## How the biaxial strain in the (0001) plane sets the mean nearest-neighbour distance of Ge (P6_3/mmc)

In this example, the question is at which biaxial strain in the (0001) plane the mean nearest-neighbour distance of Ge (P6_3/mmc) reaches 2.500 Å, within 0.001 Å. To answer it, we run calculations with PBE in GPAW. You cannot pick any value you like here. Runs are possible at 0, +0.75, +1.5 and +2.25 %, and at no other settings.

As a first run, we take 0 %. This gives 2.492 Å. So far the value is too low. Since stretching a crystal usually moves its atoms apart, the next setting should lie on the side this points to, so we try +0.75 %. It gives 2.500 Å. This result is close enough to the target of 2.500 Å, and the search stops here after two runs.